## Finding the biaxial strain in the (001) plane at which Li2O (antifluorite) reaches a target density

We want a density of 1.94 g/cm³ for Li2O (antifluorite), within 0.01 g/cm³. The setting to change is the biaxial strain in the (001) plane. All runs are r2SCAN+D3(BJ) calculations in GPAW. We can only run the calculation at 0, +1.2, +2.4 and +3.6 %. No other settings are available.

At 0 %, the first run gives 2.06 g/cm³.

So far the result is too high. Because stretching a crystal usually lowers its density, the next setting is +1.2 %. It gives 2.02 g/cm³.

Fit a straight line to the last two points. It predicts the target at about +3.6 %. So we try +3.6 %, which gives 1.94 g/cm³.

That is close enough. +3.6 % gives 1.94 g/cm³, which matches the target of 1.94 g/cm³.

Each run is shown below, in the order in which it was made.

| strain (%) | density (g/cm³) |
|---|---|
| 0 | 2.06 |
| 1.2 | 2.02 |
| 3.6 | 1.94 |